Finding a specified median optical transition energy among crystals of four elements

The question is which of 10 crystals of four elements has a median optical transition energy of 5.628 eV, within 0.300 eV. We calculate the median optical transition energy for one candidate at a time, with r2SCAN in VASP 6.6.1.

We begin from values obtained in earlier calculations. The minimum direct gap of each candidate is shown below.

```
candidate   structure  minimum direct gap (eV)
BaSrP2O6           Cm                     1.09
Cu2HgGeS4       I-42m                     0.32
CuBSeS            P-4                     1.84
LaScAl2O6       P-3m1                     4.27
Sr2ZrSnO6      P4/mmm                     3.75
Mg4ZnHgAs4       P3m1                     0.54
Mg4ZnSnO6       P-3m1                     1.02
AlGaCu2Se4        I-4                     0.99
CuCSN          P6_3mc                     2.71
Ba2TaAsO6       Fm-3m                     2.58
```

Among crystals of four elements, a larger minimum direct gap mostly goes with a higher median optical transition energy, as earlier results show. We use this to choose which candidate to calculate. For Mg4ZnSnO6, the first candidate, the median optical transition energy is 2.324 eV. That is too low, so a crystal with a larger minimum direct gap is next: Ba2TaAsO6, with a minimum direct gap of 2.58 eV. It gives 6.644 eV. From a linear estimate through the two most recent results, the target should lie at a minimum direct gap of about 2.21 eV. The next candidate is CuBSeS, with 1.84 eV, and it gives 5.447 eV. The search is complete: this is the crystal we were after, found after three runs.